At which strain along [100] under uniaxial stress does the Fermi velocity of VWN2 (Imm2) reach 4.042 ×10⁵ m/s, within 0.010 ×10⁵ m/s? Calculations with PBE in VASP 6.6.1 answer this. Only the values -3, -2, -1 and 0 % can be sampled in the calculations.

The first run, at 0 %, gives 3.843 ×10⁵ m/s. Run one used the outermost setting, and the value came out too low. The remaining settings are all on one side. The search moved to -1 %. This run gave 3.939 ×10⁵ m/s. From a straight line through the last two points, the target lies at about -2.1 %. The run at -2 % gives 4.038 ×10⁵ m/s. The value is within the tolerance. No further runs are needed. The search took three runs.